Out of 12 crystals that contain platinum, we want one whose longitudinal speed of sound comes to 3.5 km/s, with a tolerance of 0.1 km/s. The longitudinal speed of sound is computed with PET-OMat-S in UPET, one candidate after another.

Earlier calculations give the volume per atom for each of the candidates, as listed below.

| candidate | volume per atom (Å³) |
|---|---|
| Pd3PtSi4 (Pm) | 15.15 |
| Al4CoNiPt2 (P4/mmm) | 13.38 |
| Al3CuPt (P3m1) | 15.74 |
| TiAgPt2 (P-6m2) | 16.22 |
| NiPtIr2Si4 (Amm2) | 13.55 |
| Pd3Pt2IrGe3 (Pm) | 15.62 |
| AlCo2Pt (Pmmm) | 12.77 |
| Mn4Fe3CoPt4 (Pmm2) | 13.33 |
| CuPtSn2 (P-3m1) | 20.13 |
| PdPtTe2 (P-3m1) | 22.19 |
| Pd3PtSi3Ge (Cc) | 15.55 |
| MnFe4Ni3Pt2 (P4mm) | 12.37 |

For crystals that contain platinum, earlier results suggest that the volume per atom and the longitudinal speed of sound move in opposite directions: a larger volume per atom mostly means a lower longitudinal speed of sound. The choice of candidate follows this rule. Our first candidate, Al3CuPt, gives a longitudinal speed of sound of 5.4 km/s. Too high. We pick CuPtSn2, whose volume per atom is larger at 20.13 Å³, and obtain 3.5 km/s. With this result, the crystal we were after has been found.